At which biaxial strain in the (11-20) plane does the density of TaSi2 (P6_422) come to 9.395 g/cm³, give or take 0.020 g/cm³? We answer this with PBEsol runs in GPAW. The available settings are limited to -2.25, -1.5, -0.75 and 0 %, and the answer must be sought among these.

Run 1 at -0.75 % gives 9.246 g/cm³. The value so far is too low. Since stretching a crystal usually lowers its density, the next run uses -1.5 %, which gives 9.354 g/cm³.

Still not there, though the direction is right. At -2.25 % we get 9.463 g/cm³. Between -2.25 % and -1.5 %, which sit next to each other among the available settings, the result passes through 9.395 g/cm³, but neither run lands within the tolerance. We keep -1.5 % as the closest, at 9.354 g/cm³. Drawing a straight line between the two gives about -1.78 % for the target.